I am searching for the thickness of a film with (110) faces that brings the ionisation energy of GaAs (zinc blende) to 5.254 eV, within 0.020 eV. Each run is a PBE calculation in GPAW. Runs are possible at 4.1, 8.2, 12.2 and 16.3 Å and at no other setting.

The first run, at 8.2 Å, gives 4.978 eV.

The value is below the target. To find out which way to move, I ran 4.1 Å, which gives 5.247 eV.

Good enough: the result is within tolerance, and I made two runs in total.